The task is to find the pressure at which HfNb3O8 (Immm) has a mean nearest-neighbour distance of 2.050 Å, within 0.002 Å. Calculations with PBE, run in VASP, provide the answer. The available runs cover 0, 3, 6 and 12 GPa and nothing in between.

At 6 GPa, the first calculation yields 2.028 Å.

It is known that pressure usually brings the atoms closer together. With the current value too low, the search moves to 3 GPa and obtains 2.039 Å.

Treating the change between the last two runs as linear, we expect the target near 0.0 GPa. The run at 0 GPa, the nearest available, gives 2.050 Å.

The value meets the target of 2.050 Å within the tolerance. The search is complete after three runs.